This entry finds the biaxial strain in the (001) plane at which the mean nearest-neighbour distance of MgZnCd2O4 (Amm2) reaches 2.0203 Å, within 0.0006 Å. Calculations with PBEsol in Quantum ESPRESSO supply each value. Runs are possible at -3.6, -2.4, -1.2 and 0 % only.

Starting at 0 %, the calculation gives 2.0320 Å. The current value is too high. It is known that stretching a crystal usually moves its atoms apart. This points the search to -1.2 %, and the run there gives 2.0281 Å. By a linear estimate from the last two runs, the target lies at about -3.6 %. At the nearest setting, -3.6 %, the result is 2.0200 Å. This lies within the tolerance, so the search stops here.

The table that follows collects the runs described above in chronological order.

| strain (%) | mean nearest-neighbour distance (Å) |
|---|---|
| 0 | 2.0320 |
| -1.2 | 2.0281 |
| -3.6 | 2.0200 |